Suppose we want the mean nearest-neighbour distance of Mg3CoF8 (C2/m) to be 2.0086 Å, give or take 0.0020 Å. What share of Mg replaced by Zn is needed? Calculations with PBEsol, using Quantum ESPRESSO, will tell us. Runs are possible at 0, 33.3, 66.7 and 100 %, and at no other settings in between or beyond these.

A first run at 33.3 % returns 1.9949 Å. That is too low, and a single run cannot tell us which way to go, so we make a second run at 0 %. It gives 1.9909 Å.

That step took us away from the target, so the next run is at 100 %, on the other side. This gives 2.0152 Å. A linear estimate from the last two runs points to about 73 %. The nearest setting we can use is 66.7 %, and it gives 2.0028 Å. No setting meets the tolerance. The target of 2.0086 Å falls between the results for 66.7 % and 100 %, which are next to each other in the list of settings. Of these, 66.7 % comes closest, giving 2.0028 Å. Drawing a straight line between the two results suggests the target would be reached at roughly 82 %.